Finding the biaxial strain in the (0001) plane that gives AlN (wurtzite) a chosen mean nearest-neighbour distance

In this part I wanted to find out at which biaxial strain in the (0001) plane the mean nearest-neighbour distance of AlN (wurtzite) reaches 1.905 Å, within 0.001 Å. To answer this I ran calculations with MACE-MPA-0 in MACE. My calculations are limited to the settings -1.5, -1, -0.5 and 0 %.

At -1 %, where I began, the value came out as 1.893 Å. Because stretching a crystal usually moves its atoms apart, and my value was too low, I tried -0.5 % next and obtained 1.899 Å. The straight line through the two most recent points meets the target at about 0.00 %, so I chose 0 % as the nearest possible setting. This gave 1.905 Å. That is close enough to the target of 1.905 Å, and the search ended after three runs.